**Selecting from crystals that contain nitrogen by shear modulus**

Which of 13 crystals that contain nitrogen has a shear modulus of 144.4 GPa, within 5.0 GPa? The shear modulus is calculated for one candidate at a time with PBE in the unnamed plane-wave code.

Earlier calculations give the following values of formation energy for the candidates.

```
candidate  structure  formation energy (eV/atom)
Ga6P5N          P31m                      -0.363
YScInN3         P3m1                      -1.048
YSc4AlN6        C2/m                      -1.631
Ge3Sn3N8          R3                       0.279
Sc3Ga5N8        P3m1                      -0.833
YInB2N4           Cm                      -0.402
ZrHfNbN3        P3m1                      -1.452
ScInN2            C2                      -0.731
NbMoN2         P-3m1                      -0.690
Sc4GaN5         C2/m                      -1.479
Ti4MoCN4        Imm2                      -1.256
Sc4AlN5         R-3m                      -1.713
HfVN2           Pmmn                      -1.256
```

Since earlier results for crystals that contain nitrogen show a lower shear modulus mostly where the formation energy is higher, the candidates are chosen with this in mind.

1. For YInB2N4, the first candidate, the result is 32.5 GPa.
2. The next candidate, YSc4AlN6, has a lower formation energy (-1.631 eV/atom), as the last result was too low. It gives 134.3 GPa.
3. Too low. Moving to a lower formation energy, the next choice is Sc4AlN5 (-1.713 eV/atom), which yields 146.4 GPa.

With this crystal found, the search is complete after three runs.